### Setting the Debye temperature of Cr (bcc) by adjusting the pressure

We want the pressure at which Cr (bcc) has a Debye temperature of 621.1 K, give or take 0.8 K, and find it with PBEsol in Quantum ESPRESSO 7.5. Only the settings 0, 2, 4, 6 and 8 GPa are available for runs.

At 0 GPa, the first value obtained is 616.4 K. The first setting tried sits at the edge of the range, and the result was too low. Only settings on one side are left to try. 4 GPa comes next and yields 624.4 K.

A linear estimate from the last two runs gives about 2.4 GPa. The nearest setting we can use is 2 GPa, and it yields 620.6 K. This meets the target of 621.1 K within the tolerance, so no further runs are needed.